For TaVN2 (P-6), the pressure is sought at which the change in volume per atom equals -1.73 % within a tolerance of 0.07 %. The calculations are done with LDA in SIESTA. A run may be performed at each of the settings 1.5, 3, 4.5 and 6 GPa, but at no other setting.

A first run is made at 1.5 GPa. It gives -0.45 %. The first run, at the extreme setting, gave a value that was too high, which leaves only one direction open. The run at 3 GPa comes next and yields -0.90 %. A straight line through the last two runs reaches the target at about 5.8 GPa. The nearest available setting is 6 GPa, which gives -1.75 %. The target is thus met within the tolerance, and the search concludes after three runs.